Goal: find the biaxial strain in the (010) plane at which Hg6Si2O7 (C2/m) has a minimum direct gap of 1.749 eV (±0.030 eV). All runs used PBEsol in VASP 6.6.1. Runs are only available at -2, -1, 0, +1 and +2 %.

At 0 % the result is 1.616 eV. Too low, but one run can't show which way to move. A second run at +2 %: 1.237 eV. The last two runs, joined by a straight line, put the target near -0.7 %. The closest available, -1 %, gives 1.767 eV. This is within the tolerance, and the search is done.